# A crystal among crystals that contain copper with the target density

Here is how I searched 12 crystals that contain copper for a density of 6.0 g/cm³, to within 0.2 g/cm³. Each candidate was calculated separately with PBEsol in VASP 6.6.1. These are the candidates, each with its known mean atomic mass:

| candidate | mean atomic mass (u) |
|---|---|
| Al2Co2NiCu (P-4m2) | 49.0 |
| Cu3AsP (P-6m2) | 59.3 |
| Cd3Cu3SeS5 (Cm) | 63.9 |
| InCuF4 (C2/m) | 42.4 |
| AlNi2Cu3AgSn (Pmm2) | 70.2 |
| Rb2CuSbCl6 (Fm-3m) | 56.9 |
| Cu3Sn (I4/mmm) | 77.3 |
| Zn2InCuS4 (I-42m) | 54.7 |
| Ce2ZnCu3 (Cm) | 89.4 |
| Cu3SbTe4 (P-43m) | 102.8 |
| Al8NiCuMo2 (P4/mmm) | 44.2 |
| CrInFeCu (P4mm) | 71.6 |

For crystals that contain copper, previous results suggest that a higher mean atomic mass tends to mean a higher density, and I picked candidates accordingly.

1. I began with Cu3Sn and found a density of 9.3 g/cm³.
2. That was too high. I tried Al2Co2NiCu next, with a mean atomic mass of 49.0 u, which is lower, and found 5.9 g/cm³.

So this one fits, and I did not need to look further.